Which of 12 crystals that contain tellurium reaches an effective hole mass of 0.42 mₑ, within 0.01 mₑ? To answer this, the effective hole mass is calculated with PBE+D3 in SIESTA, one candidate after another. Previous calculations supply the band gap of all candidates considered here, which are listed in the following table.

| candidate | band gap (eV) |
|---|---|
| GaAgTe2 (I-42d) | 0.33 |
| Be3Cd4Te6Se (Cm) | 1.36 |
| Al8Te3Se3S2 (Pm) | 1.03 |
| LiGaTe2 (I-42d) | 1.67 |
| Zn3Cd5Te8 (Cm) | 0.86 |
| MgTe (zinc blende) | 2.58 |
| MgZnTe2 (P-4m2) | 1.71 |
| Cd5Pb3Te8 (Cm) | 0.85 |
| Zn2TeSe (P3m1) | 0.56 |
| Zn5Te4Se (R3m) | 0.79 |
| MgCdHgTe3 (C222) | 0.89 |
| Zn4TeSe3 (P-43m) | 1.27 |

For crystals that contain tellurium, earlier results indicate that a larger band gap mostly comes with a larger effective hole mass. This relation is used to direct the search.

The search begins with Zn3Cd5Te8, whose effective hole mass comes out as 0.19 mₑ. This falls short of the target, and the search therefore turns to a crystal with a larger band gap, namely MgZnTe2 (1.71 eV). Its result is 0.30 mₑ. With the value too low, the next choice is MgTe, which has a larger band gap of 2.58 eV and gives 0.42 mₑ. The search therefore ends with this crystal, which matches the target of 0.42 mₑ after three runs.